Search over biaxial strain in the (0001) plane for SiGe (P-6m2): the volume per atom should come to 21.28 Å³ within 0.06 Å³. Calculations: Tersoff, LAMMPS 22 Jul 2025. Runs are limited to 0, +1.2, +2.4 and +3.6 %.

First run at +1.2 %: 21.68 Å³. The last result is too high, and stretching a crystal usually gives it more volume. The next run therefore uses 0 % and gives 21.28 Å³. This meets the target within the tolerance, and no further runs are needed.